### Setting biaxial strain in the (0001) plane so that TiCoGe (P-62m) has the wanted strain normal to the plane

Question: at which biaxial strain in the (0001) plane does the strain normal to the plane of TiCoGe (P-62m) reach 1.1 %, within 0.2 %? Answered with MACE-MPA-0 calculations in MACE 0.3.16. The available settings are -1.5, -0.75, +0.75 and +1.5 %, and no runs can be made at other values.

Initial setting -0.75 % gives 0.8 %. Current value: too low. It is known that a crystal that is stretched in a plane usually gets thinner across it. This points to -1.5 % as the next setting, and it gives 1.7 %. The search ends without a match. -1.5 % and -0.75 % are neighbours among the available settings, and their results bracket 1.1 % without either falling within the tolerance. Closest is -0.75 %, with 0.8 %. Linear interpolation puts the target at about -1.00 %.